At which share of Ta replaced by Nb does TaN (WC type) reach a Young's modulus of 463.75 GPa, within 2.00 GPa? We determine this by MACE-MPA-0 calculations with MACE 0.3.16. The runs can only be carried out at the following settings: 0, 33.3, 66.7 and 100 %.

We start at 0 % and obtain 430.99 GPa. We started at the edge of the range of settings, and the value obtained there falls short of the target. This leaves only one side open. The second step therefore takes 66.7 %, and the calculation returns 460.38 GPa. Right direction, not far enough. A run at 100 % gives 465.05 GPa. This lies within the tolerance around the target of 463.75 GPa, so the search ends after three runs.